Finding the biaxial strain in the (0001) plane that gives Mg2AsCl (R3m) a chosen in-plane stress

This section looks for the biaxial strain in the (0001) plane at which the in-plane stress of Mg2AsCl (R3m) comes to 2.09 GPa (to within 0.20 GPa). The calculations use LAK in VASP. Only the settings -3, -1.5, +1.5 and +3 % are available for calculation.

We begin at +1.5 %, which gives 1.36 GPa. The value so far is too low. Since more stretching needs more tensile stress, the next setting to try is +3 %, which gives 2.56 GPa. No available setting meets the tolerance. The neighbouring settings +1.5 % and +3 % give results on either side of 2.09 GPa, and the closest is +3 %, at 2.56 GPa. Interpolating linearly between them, the target would be reached at roughly +2.4 %.